The aim was a density of 5.52 g/cm³ for ScSbTe2Se (P2_1/m), with a tolerance of 0.01 g/cm³, reached by varying the biaxial strain in the (001) plane. All runs were done in VASP at the r2SCAN+D3(BJ) level. Runs were available for -4.5, -3, -1.5 and 0 %, and only for these.

The first run, at -1.5 %, gave 5.60 g/cm³. It is known that stretching a crystal usually lowers its density. With the value too high, 0 % was chosen next and gave 5.52 g/cm³. The search ended here, since the result was within the tolerance.